The question is which share of In replaced by Al brings the band gap of AgInTe2 (I-42d) to 0.524 eV, within 0.060 eV. Calculations with r2SCAN in VASP answer it. The set of possible settings is limited to 0, 25, 50, 75 and 100 %.

The first run, at 50 %, gives 1.059 eV. The value is too high, and one run gives no direction. So the next run is at 25 %. It gives 0.766 eV.

The linear estimate from the last two runs is about 4 %. The closest setting on offer is 0 %. The result is 0.531 eV. This is close enough to 0.524 eV. The search is complete.